For Ge3SnO8 (P2), which strain along [001] under uniaxial stress brings the minimum direct gap to 2.46 eV, within 0.02 eV? We calculate it with r2SCAN, using VASP 6.6.1. The available runs are at -2, -1, 0, +1 and +2 % only.

The first run, at 0 %, gives 2.37 eV. Too low, and with a single point the direction is unclear. A second run at +1 % gives 2.29 eV. Drawing a line through the last two points puts the target near -1.1 %. We take -1 %, the closest option, and get 2.45 eV. That is inside the tolerance. No further runs are needed.